This problem asks for the pressure that brings the lattice parameter b of ScAlGa2O6 (Cm) to 2.9886 Å, within 0.0030 Å. Each run is a SevenNet-0+D3(BJ) calculation in SevenNet. A run may be performed at each of the settings 0, 2.5, 5 and 10 GPa, but at no other setting.

The first run, at 0 GPa, gives 3.0257 Å.

It is known that pressure usually shortens the lattice parameters. As the value so far is too high, the next setting lies on the side this indicates, and the run at 2.5 GPa gives 3.0058 Å.

Drawing a straight line through the last two points puts the target near 4.7 GPa. The next run is therefore made at 5 GPa, the nearest available setting, and gives 2.9884 Å.

This is within the tolerance, and the search ends here.